Tuning the mean nearest-neighbour distance of ZnO (wurtzite) by biaxial strain in the (0001) plane

The question is at which biaxial strain in the (0001) plane the mean nearest-neighbour distance of ZnO (wurtzite) reaches 1.985 Å, within 0.001 Å. I answer it with PBEsol calculations in VASP 6.6.1. The set of settings I can compute is fixed to -0.8, 0, +0.8 and +1.6 %, and no other setting can be checked.

The first run, at 0 %, gives 1.973 Å. The last run left the value too low. Given that stretching a crystal usually moves its atoms apart, the next setting should be +0.8 %. With it I get 1.979 Å. A straight line through the last two runs reaches the target at about +1.60 %. The nearest available setting is +1.6 %, which gives 1.985 Å. This is close enough to 1.985 Å, so no further run is needed.